Looking for a target minimum direct gap among crystals of two elements

Which of these 9 crystals of two elements has a minimum direct gap of 1.7 eV, within 0.2 eV? We'll check them one by one, using PW91 in ABINIT 10.8.3. Structures first, then these numbers. The structures were relaxed with PBEsol. What we know going in is the mean atomic mass of every candidate:

| candidate | mean atomic mass (u) |
|---|---|
| ZnS (NiAs type) | 48.7 |
| HfO2 (Pca2_1) | 70.2 |
| ZnS (R3m) | 48.7 |
| PbTe (rock salt) | 167.4 |
| ZnS (P6_3mc) | 48.7 |
| CdTe (wurtzite) | 120.0 |
| SiC (zinc blende) | 20.0 |
| SiC (P3m1) | 20.0 |
| ZrO2 (P2_1/c) | 41.1 |

For crystals of two elements, a higher mean atomic mass mostly goes with a smaller minimum direct gap. That is what earlier results show. So it guides our choice.

Start with SiC (P3m1). It comes out at 2.9 eV. Above target. Next is ZnS (NiAs type), whose mean atomic mass is higher, at 48.7 u. We get 1.8 eV. Good. This is the crystal we wanted.